**Searching among crystals of four elements for a given magnetocrystalline anisotropy energy**

This section searches 12 crystals of four elements for a crystal with a magnetocrystalline anisotropy energy of 0.1002 meV/atom, to within 0.0050 meV/atom. Each candidate in turn is calculated in the unnamed plane-wave code with LDA. Each candidate has an orbital moment of the most magnetic element known from earlier calculations. These values appear in the following table.

| candidate | structure | orbital moment of the most magnetic element (μB) |
|---|---|---|
| CaCoNiSn2 | I-4m2 | 0.061 |
| FeCu3Se2S2 | Cmm2 | 0.056 |
| MnGaNiRh | Pmmm | 0.020 |
| MnCoRhGe | F-43m | 0.018 |
| MnAlNiAu | Pmmm | 0.022 |
| ZnFe2Co4Si | P4/mmm | 0.051 |
| MnInNiRh | Pmmm | 0.021 |
| MnAlNiIr | Pmmm | 0.034 |
| MnZnNiRh | Pmmm | 0.018 |
| FeCu3Se2S2 | P-42m | 0.034 |
| ZnFe2Co4Si | P4/nmm | 0.053 |
| MnAlNiRh | Pmmm | 0.018 |

Within crystals of four elements, earlier results show the magnetocrystalline anisotropy energy mostly rising as the orbital moment of the most magnetic element does, so that a higher orbital moment of the most magnetic element points to a higher magnetocrystalline anisotropy energy. This guides the selection.

1. We begin with MnInNiRh, which gives -0.0777 meV/atom.
2. Since the value falls short of the target, the search moves to FeCu3Se2S2 (P-42m), whose orbital moment of the most magnetic element of 0.034 μB is higher. Its result is -0.0144 meV/atom.
3. A straight line through the last two results puts the target at an orbital moment of the most magnetic element of about 0.058 μB. Of the crystals left, FeCu3Se2S2 (Cmm2) comes nearest, at 0.056 μB, and gives 0.1032 meV/atom.

The crystal sought is therefore this one, found within the tolerance of the target after three runs.